This search covers 11 films that contain indium. The goal is an ionisation energy of 4.7 eV, within 0.1 eV. Candidates are calculated one at a time with PBEsol in VASP. The band gap of each candidate was calculated earlier. The next table gives these values.

| candidate | crystal structure | film | band gap (eV) |
|---|---|---|---|
| Ga4InAs5(11-20) | R3m | 4.1 Å | 1.5 |
| Al3In2Sb5(11-20) | R3m | 8.9 Å | 0.7 |
| Al3In2As5(100) | I-4m2 | 4.1 Å | 1.6 |
| Ga4InSb2As3(010) | Cm | 4.2 Å | 1.2 |
| GaIn2AsN2(11-20) | P3m1 | 5.4 Å | 0.2 |
| AlInCdO4(11-20) | R3m | 6.6 Å | 1.3 |
| Sc3In2N5(010) | Immm | 6.9 Å | 0.8 |
| KInS2(110) | I-42d | 10.1 Å | 2.2 |
| Ga2InAsP2(010) | Imm2 | 8.0 Å | 0.8 |
| LiInO2(110) | I4_1/amd | 9.2 Å | 1.6 |
| Ga2InN3(110) | Cmc2_1 | 9.9 Å | 1.0 |

Among films that contain indium, a larger band gap mostly goes with a higher ionisation energy. This is known from earlier results. It guides the choice of candidates. The first candidate is Ga4InAs5(11-20). Its ionisation energy comes out as 5.2 eV. We are above the target. Next is Ga2InN3(110), with a smaller band gap of 1.0 eV. Its result is 5.5 eV. Here the rule of thumb does not hold. The result for Ga2InN3(110) went the wrong way. The band gap is not the only thing that counts. We try further candidates. We are above the target. Next is GaIn2AsN2(11-20), with a smaller band gap of 0.2 eV. Its result is 4.8 eV. The tolerance is met. We have found the crystal we were looking for.